Finding the biaxial strain in the (0001) plane that gives Ta2NbMoP4 (P3m1) the wanted mean nearest-neighbour distance

This search looks for the biaxial strain in the (0001) plane that brings the mean nearest-neighbour distance of Ta2NbMoP4 (P3m1) to 2.5126 Å, within 0.0020 Å, using WC in SIESTA 5.4.2. Calculations are available at 0, +1.5, +3 and +4.5 % and at no other settings.

Run one is at 0 % and gives 2.4983 Å. Current result too low, and stretching a crystal usually moves its atoms apart, so the search moves to +1.5 %. Result: 2.5080 Å. The last step went the right way but not far enough, so the next run is at +3 %, further on. It gives 2.5187 Å. No setting meets the target of 2.5126 Å. The results of +1.5 % and +3 %, neighbouring settings, lie on either side of it, but neither is within the tolerance. Closest is +1.5 %, with 2.5080 Å. A straight line between the two results reaches 2.5126 Å at about +2.1 %.